## Finding a crystal with the right density among crystals of three elements

Which of 9 crystals of three elements has a density of 11.07 g/cm³, within 0.30 g/cm³? We calculate the density with SevenNet-l3i5 in SevenNet, one candidate at a time.

Each candidate's mean atomic mass is known in advance and appears in the table.

\begin{tabular}{lr}
\hline
candidate & mean atomic mass (u) \\
\hline
MgSnO3 (R-3) & 38.2 \\
ScGaO3 (P6\_3/mmc) & 32.5 \\
In2SbP (R3m) & 95.6 \\
Cd2SeS (R3m) & 84.0 \\
Na2OsS4 (P-62m) & 52.1 \\
CuAg2Sn (Pmm2) & 99.5 \\
CsRbBr2 (P4/mmm) & 94.5 \\
Hf3Ta3Sb2 (Pmm2) & 165.2 \\
Cs3As5O9 (P31m) & 54.0 \\
\hline
\end{tabular}

A useful pattern from earlier results: among crystals of three elements, a higher mean atomic mass mostly comes with a higher density. We will use this as a guide.

Starting with CsRbBr2, we get a density of 3.95 g/cm³. Too low. The next candidate should have a higher mean atomic mass, so we take Hf3Ta3Sb2, at 165.2 u, and get 13.59 g/cm³. The result is above the target. Following the rule of thumb, we move to a lower mean atomic mass and choose CuAg2Sn (99.5 u), which gives 9.22 g/cm³. The search is now finished, and it has not found the crystal we were after. From the rule behind the search and the values computed so far, the mean atomic mass should fall between 99.5 u and 165.2 u. Checking the remaining candidates shows that none of them is in this range. The nearest result came from CuAg2Sn, at 9.22 g/cm³.